At what pressure is the density of MgSn3O4 (P4mm) 5.39 g/cm³, to within 0.02 g/cm³? We find out with rev-vdW-DF2 calculations in VASP. Runs are possible only at 0, 0.5, 1 and 2 GPa.

Starting at 0 GPa, the calculation returns 5.15 g/cm³.

The value so far is too low. Since pressure raises the density, the next run uses 0.5 GPa. It gives 5.28 g/cm³.

A linear estimate places the target at about 0.92 GPa. Since 1 GPa is the nearest available setting, the next run uses it and gives 5.39 g/cm³.

This meets the target of 5.39 g/cm³ within the tolerance, and the search stops.